## Finding the pressure at which MgZn3Se2S2 (P3m1) reaches a chosen density

For MgZn3Se2S2 (P3m1), the question is what pressure gives a density of 4.34 g/cm³, within 0.02 g/cm³. Runs at different settings were calculated in VASP with PBE+D3(BJ). Calculations can only be carried out at the following settings: 0, 2, 4 and 8 GPa.

The first run, at 0 GPa, gives 4.22 g/cm³.

At this stage the value is too low. Since pressure raises the density, the search moved to 2 GPa, and the calculation there gave 4.35 g/cm³.

The target of 4.34 g/cm³ is reached at 2 GPa, where the value is 4.35 g/cm³. This needed two runs.

Interpolation between the runs gives about 1.85 GPa as the setting for exactly 4.34 g/cm³.